**Finding the biaxial strain in the (001) plane that gives FeB (Pnma) a target volume per atom**

We want the volume per atom of FeB (Pnma) to come to 7.8 Å³, give or take 0.1 Å³, and we look for the biaxial strain in the (001) plane that does this. Each run is a PBE calculation in VASP. Our choice is restricted to -1.2, 0, +1.2 and +2.4 %, because these are the only settings at which a run can be done.

At 0 %, the starting point, the result is 8.0 Å³. So far the result is too high. We know that stretching a crystal usually gives it more volume, and this tells us which side to move to. The next setting is -1.2 %, and it gives 7.8 Å³. This matches the target of 7.8 Å³ within the tolerance, so the search stops after two runs.